## Tuning the maximum zone-centre phonon frequency without LO shift of CsBa2AsBr2 (P-6m2) by biaxial strain in the (0001) plane

Using the unnamed code with PBE, we searched for the biaxial strain in the (0001) plane that brought the maximum zone-centre phonon frequency without LO shift of CsBa2AsBr2 (P-6m2) to 152.24 cm⁻¹, within a tolerance of 0.60 cm⁻¹. Only the settings -1.5, -0.75, 0, +0.75 and +1.5 % were available for the calculations.

At +1.5 %, the initial run resulted in 146.13 cm⁻¹. Since the opening run at an outermost setting fell short of the target, the search continued on the one remaining side, with 0 %, which yielded 151.88 cm⁻¹. The target of 152.24 cm⁻¹ was thus met within the tolerance, and no further runs were made.